### Selection of a crystal with a target Debye temperature from crystals of space group P4/mmm

The target is a Debye temperature of 670 K, within 10 K, among 11 crystals of space group P4/mmm. The Debye temperature is obtained for one candidate at a time from PBEsol calculations in the unnamed plane-wave code.

The known mean atomic masses of the candidates are listed in the table below.

```
candidate   mean atomic mass (u)
MgZr2As3Cl                  66.7
W3Mo                       161.9
Zr2Hf2C                    110.3
YScCu2                      65.2
NbWSi4                      64.8
CaZrAl2O6                   28.1
Ag2PtIr                    150.8
TiGa                        58.8
Al4GaCo5                    47.2
Sr6SiGeO2                   65.8
NbCo2Rh                     78.4
```

In earlier results for crystals of space group P4/mmm, the mean atomic mass and the Debye temperature mostly move in opposite directions: a higher mean atomic mass goes with a lower Debye temperature. This is used to select candidates. The search begins with MgZr2As3Cl, which gives 351 K. As the value falls short of the target, the next candidate is chosen with a lower mean atomic mass. This is CaZrAl2O6 (28.1 u), which yields 835 K. A straight line through the last two results puts the target at a mean atomic mass of about 41.3 u. Of those left, Al4GaCo5 comes nearest (47.2 u), and it gives 599 K. The search ends here without a match. Taken together with the guiding rule, the results so far place the mean atomic mass of the wanted crystal between 28.1 u and 47.2 u, yet none of the untried candidates falls in this interval. The closest result, obtained after three runs, was that of Al4GaCo5, at 599 K.